Searching over pressure for a target minimum direct gap in NaCNO (R3m)

For NaCNO (R3m) I wanted the pressure at which the minimum direct gap reaches 5.33 eV, within 0.01 eV. I searched for it with r2SCAN calculations in VASP 6.6.1. The settings are limited to 0, 2, 4 and 8 GPa, so any run has to use one of them.

At 0 GPa, the first run gave 5.18 eV. My first run used a setting at one end of the available range, and its value was already too low. That left only the settings on one side, so I ran 2 GPa next, which gave 5.26 eV.

A straight line through the last two runs reaches the target at about 3.8 GPa. The nearest setting available is 4 GPa, and it gave 5.33 eV. Since this lies within the tolerance, no further runs were needed. The search took three runs in total.